Question: which of 9 films that contain antimony has a surface energy of 0.669 J/m², within 0.010 J/m²? The surface energy is calculated with PET-OMat-S+D3(BJ) in UPET, one candidate at a time.

Earlier calculations give the following values of the mean nearest-neighbour distance for the candidates.

| candidate | crystal structure | film | mean nearest-neighbour distance (Å) |
|---|---|---|---|
| MgSb2O6(100) | P4_2/mnm | 4.7 Å | 1.95 |
| Ga4InSbAs4(11-20) | R3m | 6.2 Å | 2.50 |
| Al2Ga3Sb5(11-20) | R3m | 6.5 Å | 2.67 |
| AlGa2Sb2As(100) | Imm2 | 8.6 Å | 2.56 |
| AlGa4Sb5(11-20) | R3m | 8.8 Å | 2.66 |
| InSb(11-20) | wurtzite | 4.7 Å | 2.82 |
| GaSb(110) | zinc blende | 13.0 Å | 2.65 |
| AlGaInSb3(010) | Imm2 | 8.9 Å | 2.70 |
| Al5Sb2P3(100) | I-4m2 | 8.1 Å | 2.41 |

In earlier results for films that contain antimony, mean nearest-neighbour distance and surface energy mostly move in opposite directions, with a larger mean nearest-neighbour distance corresponding to a lower surface energy. Candidates are chosen accordingly.

The search begins with Ga4InSbAs4(11-20), for which the calculated surface energy is 0.720 J/m².

Above target, so the next choice is GaSb(110), with a larger mean nearest-neighbour distance of 2.65 Å. It yields 0.667 J/m².

This is within the tolerance of the target, so this crystal is the one sought.